Here we have 8 crystals of space group Pmmn. We want one whose band gap is 2.7 eV, give or take 0.1 eV. The runs use r2SCAN+rVV10 in the unnamed plane-wave code, one candidate at a time.

Below is the formation energy of each candidate, as found in earlier calculations.

| candidate | formation energy (eV/atom) |
|---|---|
| HfTiO4 | -3.50 |
| V2O5 | -2.49 |
| VNi4Mo | -0.14 |
| CaCo2O4 | -2.00 |
| Nb2O5 | -2.90 |
| ZrHfO4 | -3.80 |
| CdCo2O4 | -1.36 |
| MgCo2O4 | -1.82 |

Earlier results hold a useful hint for crystals of space group Pmmn. Those with a higher formation energy tend to have a smaller band gap. So the formation energy guides the search. The search begins with VNi4Mo, which gives 0.0 eV. This is too low. So we pick a crystal with a lower formation energy: V2O5, with -2.49 eV/atom. It gives 2.0 eV. Linear estimate puts the formation energy at about -3.31 eV/atom, so HfTiO4 (-3.50 eV/atom) is next. It gives 2.7 eV. This crystal meets the target of 2.7 eV. The search ends after three runs.